Using r2SCAN in VASP 6.6.1, we seek the biaxial strain in the (110) plane for which the band gap of LiCdPO4 (I-4) comes to 3.70 eV, allowing a tolerance of 0.01 eV. The calculations start from structures that had already been relaxed with PBE. Runs were possible at -1.6, -0.8, 0, +0.8 and +1.6 % and at no other settings, which limits the question to these points.

A first calculation at +1.6 % gives 3.60 eV. With the first run at a limit of the range and its value too low, the search could move in one direction only. It turned next to 0 %, and the result was 3.66 eV.

From the last two runs, a linear estimate puts the target at roughly −1.07 %. At −0.8 %, the closest setting available, the result is 3.68 eV. A straight line through the last two runs reaches the target at about −1.60 %. The nearest available setting is −1.6 %, which gives 3.70 eV. This lies within the tolerance, so the search ends here.

All of these runs are collected in the following table in the order in which they were carried out.

```
strain (%)  band gap (eV)
1.6                  3.60
0                    3.66
−0.8                 3.68
−1.6                 3.70
```